**A wanted formation energy and where to find it among crystals that contain nitrogen**

The question is which of 12 crystals that contain nitrogen has a formation energy of −0.724 eV/atom within 0.050 eV/atom. To answer it, we calculate the formation energy with r2SCAN in GPAW, taking the candidates one by one.

Each candidate's mean nearest-neighbour distance is already available from earlier calculations, and the table below sets these values out.

```json
[
  {"candidate": "Al6As3P2N (P31m)", "mean nearest-neighbour distance (Å)": 2.20},
  {"candidate": "Ta3NbCN3 (Cm)", "mean nearest-neighbour distance (Å)": 2.01},
  {"candidate": "TaNb2N3 (I4/mmm)", "mean nearest-neighbour distance (Å)": 2.16},
  {"candidate": "Ba2NF (R-3m)", "mean nearest-neighbour distance (Å)": 2.81},
  {"candidate": "Ti4AlInN2 (P-3m1)", "mean nearest-neighbour distance (Å)": 2.29},
  {"candidate": "Zr2CN (R-3m)", "mean nearest-neighbour distance (Å)": 2.32},
  {"candidate": "GeN2 (Pa-3)", "mean nearest-neighbour distance (Å)": 1.64},
  {"candidate": "TaNb3VN5 (Cm)", "mean nearest-neighbour distance (Å)": 2.16},
  {"candidate": "HfTiNbN3 (P3m1)", "mean nearest-neighbour distance (Å)": 2.18},
  {"candidate": "Zr5HfN6 (P-6m2)", "mean nearest-neighbour distance (Å)": 2.28},
  {"candidate": "Ba2BrN (R-3m)", "mean nearest-neighbour distance (Å)": 2.98},
  {"candidate": "Ta5MoN6 (P-6m2)", "mean nearest-neighbour distance (Å)": 2.22}
]
```

For crystals that contain nitrogen, earlier results suggest that the mean nearest-neighbour distance and the formation energy tend to move in opposite directions: a larger mean nearest-neighbour distance mostly comes with a lower formation energy. This helps us choose among the candidates.

1. The search opens with Ba2NF, whose calculated formation energy is −1.921 eV/atom.
2. As the last result is too low, we pick TaNb2N3, whose mean nearest-neighbour distance of 2.16 Å is smaller, and find −1.079 eV/atom.
3. A linear estimate from the last two results places the target near a mean nearest-neighbour distance of 1.89 Å. Among those left, Ta3NbCN3 comes closest with 2.01 Å, and the calculation gives −0.713 eV/atom.

The result lies close enough to the target of −0.724 eV/atom, and this crystal is therefore the one sought.